We asked at which pressure the mean nearest-neighbour distance of AlCuRuW (Pmmm) reaches 2.619 Å, to within 0.001 Å, and answered this with PBE calculations in VASP. Only the settings 0, 2.5, 5 and 7.5 GPa are accessible in these calculations.

The first run, at 0 GPa, gives 2.637 Å. At this point the value is too high. It is known that pressure usually brings the atoms closer together. Following this, we chose 2.5 GPa, which gives 2.628 Å. The linear estimate based on the last two runs is about 5.0 GPa. At 5 GPa, the nearest setting available, the result is 2.619 Å. This is within the tolerance of the target, and the search ends here.